This entry searches for the biaxial strain in the (0001) plane at which the effective electron mass of HfSeS (P-3m1) is 0.602 mₑ, allowing 0.007 mₑ. r2SCAN+rVV10 calculations in the unnamed plane-wave code supply the values. The calculations can be set up at -1.5, 0, +1.5 and +3 %, and at no other settings.

I start at 0 %, which gives 0.535 mₑ. The result lies below the target, and the direction is not yet known. A run at -1.5 % gives 0.483 mₑ. Linearly, the last two runs point to about +1.9 %. The run at +1.5 %, as close as the settings allow, gives 0.581 mₑ. The direction was right, the step too short. At +3 % the value is 0.615 mₑ. No setting reaches the target of 0.602 mₑ within the tolerance. The neighbouring settings +1.5 % and +3 % give results on either side of it, but neither is close enough. The closest is +3 %, with 0.615 mₑ. A straight line between the two results reaches the target at about +2.4 %.